K2Ag2TeSe (P4mm): reaching a target volume per atom by varying the strain along [001] under uniaxial stress

The task is to find the strain along [001] under uniaxial stress at which K2Ag2TeSe (P4mm) has a volume per atom of 27.45 Å³. A deviation of 0.02 Å³ is allowed. Each run uses PBEsol in VASP. Settings in between cannot be run. The allowed settings are 0, +0.8, +1.6 and +2.4 %.

A first run at 0 % gives 27.24 Å³.
Our value is too low. It is known that stretching a crystal usually gives it more volume. This points to +0.8 % as the next setting. With +0.8 %, the value is 27.32 Å³.
By a straight line through the last two points, the target lies at about +2.10 %. We run at +2.4 %, the nearest setting. This gives 27.51 Å³.
A straight line through the last two runs reaches the target at about +1.89 %. The nearest available setting is +1.6 %. It gives 27.41 Å³.
The settings +1.6 % and +2.4 % sit next to each other, and 27.45 Å³ lies between their results. The tolerance is not met by either. The nearest result is 27.41 Å³, from +1.6 %. A straight line through both results crosses 27.45 Å³ at about +1.92 %.